Problem: which of 10 crystals that contain nickel has an elastic constant C11 of 171.29 GPa within 7.00 GPa? The elastic constant C11 is calculated one candidate at a time with PBEsol in VASP. Known volume per atom of the candidates (earlier calculations):

| candidate | structure | volume per atom (Å³) |
|---|---|---|
| Zr2NiPd | P4/mmm | 17.0 |
| NiW | P4/mmm | 13.0 |
| In2Ni3Sb | P6/mmm | 16.8 |
| Co2NiPt | P4/mmm | 11.7 |
| LuAlNiRe | F-43m | 15.4 |
| VNi3 | I4/mmm | 10.8 |
| HfNiGe | P6_3mc | 15.2 |
| Al3InNi4 | Im-3m | 12.6 |
| Ni2AgSn | Heusler | 14.1 |
| ScNi2 | cubic Laves | 13.2 |

The choice is guided by earlier results for crystals that contain nickel, in which a larger volume per atom was mostly accompanied by a lower elastic constant C11. Run 1: Al3InNi4, 204.49 GPa. Since the value lies above the target, ScNi2 is chosen for its larger volume per atom of 13.2 Å³. It yields 224.57 GPa. The result for ScNi2 does not follow the rule of thumb and moves away from the target. The volume per atom alone does not govern the outcome. The search continues. Since the value lies above the target, Ni2AgSn is chosen for its larger volume per atom of 14.1 Å³. It yields 169.06 GPa. This crystal is the one sought, and the search ends after three runs.